This entry looks for a substitution energy of -0.429 eV, to within 0.080 eV, among 11 gallium-doped crystals, calculating one candidate at a time with PET-MAD-S 1.6 in UPET. Earlier calculations already give the change in volume per atom of every candidate, listed below.

```
candidate  crystal structure                      defect  change in volume (%)
BN                  wurtzite  Ga-doped, cell of 72 atoms                  2.33
TiAlRu2              Heusler  Ga-doped, cell of 32 atoms                  0.01
Mg2ZnCdO4                 Cm  Ga-doped, cell of 32 atoms                 -1.88
Si2PbC3                 P3m1  Ga-doped, cell of 36 atoms                  1.09
InBiO3                   R3c  Ga-doped, cell of 40 atoms                 -1.71
WSiC2                   P3m1  Ga-doped, cell of 32 atoms                  1.32
MgZnO2                  C2/m  Ga-doped, cell of 36 atoms                  0.44
VSiC2                   P3m1  Ga-doped, cell of 32 atoms                  1.14
SiGe             zinc blende  Ga-doped, cell of 32 atoms                  0.37
Al10WMo                 P312  Ga-doped, cell of 36 atoms                  0.04
SrPtAs              P6_3/mmc  Ga-doped, cell of 24 atoms                  0.34
```

Previous data on gallium-doped crystals link a larger change in volume per atom to a higher substitution energy in most cases, and that steers which candidate comes next.

For Ga-doped Si2PbC3, the first candidate, the calculated substitution energy is 1.172 eV. Too high. Next is Ga-doped TiAlRu2, which has a smaller change in volume per atom (0.01 %), giving 0.425 eV. The linear estimate from the last two results is a change in volume per atom of about -1.22 %. Of the crystals left, Ga-doped InBiO3, at -1.71 %, is nearest, and it gives -0.335 eV. Above target, so the next pick is Ga-doped Mg2ZnCdO4, whose change in volume per atom, -1.88 %, is smaller. Result: -0.915 eV. The search ends here with no match after four runs. Going by the results so far and the rule that guided the search, the wanted crystal should have a change in volume per atom between -1.88 % and -1.71 %, but none of the untried candidates falls in that range. The closest result was for Ga-doped InBiO3, at -0.335 eV.